The task is to find, among 12 crystals that contain sodium, one with a formation energy of -0.836 eV/atom within 0.070 eV/atom. Each candidate is calculated in turn with PBE in SIESTA 5.4.2. The mean nearest-neighbour distance of each candidate is known from earlier calculations:

```
candidate,mean nearest-neighbour distance (Å)
Na5LiS6 (Amm2),2.521
Na3CaBiSe4 (P-43m),2.877
Na6SeC (P-6m2),2.695
NaLiCO3 (C2/m),1.609
Na8InAg3Pb4 (P-6m2),3.128
Na4P3Br3 (Imm2),2.582
NaHF2 (R-3m),1.451
NaIn5S8 (F-43m),2.602
Na3CaLaSe4 (P-43m),2.881
Na2MgC2O6 (R-3),1.570
NaVS2 (R3m),2.564
NaAlSi (P4/nmm),2.767
```

Guide for the choice: in earlier results for crystals that contain sodium, the formation energy is mostly higher where the mean nearest-neighbour distance is larger.

First comes NaLiCO3. Its formation energy is -1.754 eV/atom. Since the value is too low, the search moves to a larger mean nearest-neighbour distance. The choice is Na5LiS6 (2.521 Å), which gives -0.968 eV/atom. A straight line through the last two results puts the target at a mean nearest-neighbour distance of about 2.674 Å. Of the crystals left, Na6SeC comes nearest (2.695 Å) and gives 0.083 eV/atom. From the last two results, a linear estimate points to a mean nearest-neighbour distance of about 2.543 Å. Of the remaining crystals, NaVS2, at 2.564 Å, is nearest. It gives -1.105 eV/atom. By a linear estimate from the last two results, the target lies at a mean nearest-neighbour distance near 2.594 Å. Closest among the rest is NaIn5S8, at 2.602 Å, which gives -0.696 eV/atom. Too high. Next is Na4P3Br3, chosen for its smaller mean nearest-neighbour distance of 2.582 Å, and it gives -0.860 eV/atom. Match found. The search is complete after six runs.